### Which biaxial strain in the (001) plane gives PbZrO3 (P4mm) the strain normal to the plane we want

We want the biaxial strain in the (001) plane at which PbZrO3 (P4mm) has a strain normal to the plane of 2.62 %, give or take 0.20 %. I used PBEsol in VASP 6.6.1 to find it. I can only run it at -2, -1, +1 and +2 %.

Starting at +2 %, I got -1.74 %.

Right now the value is too low. Since a crystal that is stretched in a plane usually gets thinner across it, I moved to +1 %. The value there is -0.95 %.

The direction was right, the distance too short. The next run, at -1 %, gives 1.19 %.

Drawing a straight line through the last two points puts the target near -2.3 %. The nearest setting I can use is -2 %. It gives 2.72 %.

That is within the tolerance, so the search stops here.